To find a bulk modulus of 82.75 GPa within 4.00 GPa among 9 crystals with the wurtzite structure, candidates are calculated one at a time with MACE-MPA-0 in MACE.

Earlier calculations give the following values of volume per atom for the candidates.

\begin{tabular}{lr}
\hline
candidate & volume per atom (Å³) \\
\hline
GaP & 20.99 \\
AlP & 20.80 \\
GaSb & 29.72 \\
AlN & 10.68 \\
BeSe & 17.90 \\
SiC & 10.62 \\
GaAs & 23.70 \\
GaN & 11.68 \\
SiGe & 21.87 \\
\hline
\end{tabular}

Earlier results for crystals with the wurtzite structure show that those with a larger volume per atom mostly have a lower bulk modulus, which guides the choice.

1. First, GaSb is calculated, giving 49.64 GPa.
2. The value falls short of the target, so GaAs, with a smaller volume per atom of 23.70 Å³, comes next and gives 65.84 GPa.
3. From the last two results, a straight line suggests a volume per atom of about 17.42 Å³. BeSe, with 17.90 Å³, is nearest among the rest and gives 85.35 GPa.

After three runs, BeSe meets the target with 85.35 GPa.